## Solution: picking one of the crystals that contain indium with a set minimum optical phonon frequency

Using PBEsol in the unnamed code, candidates among 11 crystals that contain indium are calculated one by one until one has a minimum optical phonon frequency within 2.00 cm⁻¹ of 68.95 cm⁻¹. Earlier calculations give the following values of mean nearest-neighbour distance for the candidates.

| candidate | mean nearest-neighbour distance (Å) |
|---|---|
| Al3InAs4 (P-43m) | 2.4836 |
| GaIn6Sb7 (R3) | 2.7603 |
| InGaZnO4 (R3m) | 1.9825 |
| GaIn6As7 (R3) | 2.5701 |
| In2BAsP2 (Cm) | 2.1976 |
| La2ScInO6 (P2_1/c) | 2.1637 |
| Ba3InO (Pm-3m) | 2.9329 |
| GaIn5As6 (P3m1) | 2.5880 |
| AlInAu6 (P4/mmm) | 2.8480 |
| GaIn6P7 (R3) | 2.4775 |
| GaIn3As4 (P3m1) | 2.5650 |

For crystals that contain indium, earlier results suggest that a larger mean nearest-neighbour distance mostly comes with a lower minimum optical phonon frequency. The candidates are picked with this in mind.

First comes GaIn5As6. Its minimum optical phonon frequency is 27.86 cm⁻¹.

Since the value is too low, the search moves to a smaller mean nearest-neighbour distance. The choice is InGaZnO4 (1.9825 Å), which gives 86.72 cm⁻¹.

Drawing a straight line through the last two results gives a mean nearest-neighbour distance of about 2.1653 Å for the target. Next, then, is La2ScInO6 (2.1637 Å), with 79.06 cm⁻¹.

A straight line through the last two results puts the target at a mean nearest-neighbour distance of about 2.4029 Å. Of the crystals left, GaIn6P7 comes nearest (2.4775 Å) and gives 69.14 cm⁻¹.

Here the crystal meets the target of 68.95 cm⁻¹, and no further candidates need checking.